MgTi2O5 (Cmcm): finding the right biaxial strain in the (100) plane for a target volume per atom

So for MgTi2O5 (Cmcm), we're looking for the biaxial strain in the (100) plane where the volume per atom comes out at 11.512 Å³, within 0.030 Å³. The runs are r2SCAN, done in VASP. We can't pick any setting we like. We can run at -2, -1, 0, +1 and +2 %, and only there.

Let's begin at 0 %. We get 11.368 Å³. So far the value is too low. We know that stretching a crystal usually gives it more volume. So the next setting is +1 %. It gives 11.504 Å³. That is close enough to 11.512 Å³. The search is done after two runs.